### A search of crystals of space group C2/m by formation energy

Among 15 crystals of space group C2/m, I searched for one with a formation energy of -0.5327 eV/atom, within 0.0600 eV/atom. The calculations used vdW-DF-cx in SIESTA 5.4.2, one candidate per run. I looked up the mean nearest-neighbour distance for each candidate in earlier calculations. The table below lists them.

\begin{tabular}{lr}
\hline
candidate & mean nearest-neighbour distance (Å) \\
\hline
MoP2 & 2.3971 \\
LiAsBr4 & 2.6823 \\
SiGePb2 & 2.5730 \\
ZrHfN2 & 2.2643 \\
Zr4CN3 & 2.2909 \\
ScInO3 & 2.0598 \\
Sc5InN6 & 2.2259 \\
GaCuBr4 & 2.5773 \\
Sc5In2N7 & 2.2236 \\
AlFeBi2O6 & 2.0027 \\
Na5In3O4 & 2.3396 \\
Hf3TiSe8 & 2.5872 \\
Hg2Pb3S5 & 2.8157 \\
CuAsBr4 & 2.6564 \\
GaInO3 & 1.9922 \\
\hline
\end{tabular}

I went by a trend seen in earlier results for crystals of space group C2/m. Those with a larger mean nearest-neighbour distance mostly have a higher formation energy.

The search began with Sc5In2N7. That gives -1.7330 eV/atom.

The result is below the target. I moved to a crystal with a larger mean nearest-neighbour distance, CuAsBr4 with 2.6564 Å. It comes out at -0.6394 eV/atom.

The linear estimate from the last two results points to a mean nearest-neighbour distance near 2.6986 Å. The closest remaining candidate is LiAsBr4, with 2.6823 Å. Its result is -1.1564 eV/atom.

With LiAsBr4, the rule of thumb failed. Other factors besides mean nearest-neighbour distance matter here. Since the result is below the target, I picked a crystal with a larger mean nearest-neighbour distance, Hg2Pb3S5 with 2.8157 Å, and got -0.5697 eV/atom.

That settles it, after four runs in total.